# Searching crystals that contain magnesium for a target formation energy

The question here is which of 13 crystals that contain magnesium has a formation energy of −1.3423 eV/atom, within 0.1000 eV/atom. We calculate the formation energy one candidate at a time, with r2SCAN in the unnamed code.

Here is the volume per atom for each candidate, as found in earlier calculations.

```json
[
  {"candidate": "Mg3Al2SnO8", "structure": "Cm", "volume per atom (Å³)": 10.6},
  {"candidate": "MgAl5", "structure": "C2/m", "volume per atom (Å³)": 16.9},
  {"candidate": "La2MgTiO6", "structure": "R-3", "volume per atom (Å³)": 12.1},
  {"candidate": "MgZn3P2S", "structure": "P4/mmm", "volume per atom (Å³)": 18.6},
  {"candidate": "MgCdS2", "structure": "P3m1", "volume per atom (Å³)": 24.0},
  {"candidate": "Sr3MgO4", "structure": "P4/mmm", "volume per atom (Å³)": 15.6},
  {"candidate": "Mg2Zn2CdO5", "structure": "Imm2", "volume per atom (Å³)": 12.6},
  {"candidate": "Mg4BeSe5", "structure": "I-4", "volume per atom (Å³)": 24.2},
  {"candidate": "MgInAgSe3", "structure": "Cm", "volume per atom (Å³)": 27.5},
  {"candidate": "MgSc2GeO6", "structure": "P2_1/c", "volume per atom (Å³)": 10.0},
  {"candidate": "Li2MgSb", "structure": "P4/mmm", "volume per atom (Å³)": 19.5},
  {"candidate": "MgPb2TeO6", "structure": "Fm-3m", "volume per atom (Å³)": 12.7},
  {"candidate": "Ca2MgTeO6", "structure": "Fm-3m", "volume per atom (Å³)": 11.8}
]
```

Previous results for crystals that contain magnesium show formation energy mostly increasing with volume per atom, so the candidates are chosen with that in mind.

The first candidate is La2MgTiO6, and its formation energy comes out at −3.5634 eV/atom. We need to go up, so we try Mg4BeSe5, whose volume per atom of 24.2 Å³ is larger. The calculation gives −1.3351 eV/atom. This crystal meets the target within the tolerance. The search took two runs in total.